At which pressure does the lattice parameter a of Pd (fcc) come to 3.77 Å, within 0.01 Å? We answer this with LDA runs in SIESTA. We can run the calculations only at 0, 5, 10, 15 and 20 GPa.

The run at 20 GPa gives 3.75 Å. The current value is too low. Because pressure usually shortens the lattice parameters, the search continues with 10 GPa and gets 3.79 Å. The linear estimate from the last two runs points to 15.0 GPa. We run at 15 GPa, the closest setting we have, and get 3.77 Å. This meets the target of 3.77 Å, so no further runs are needed.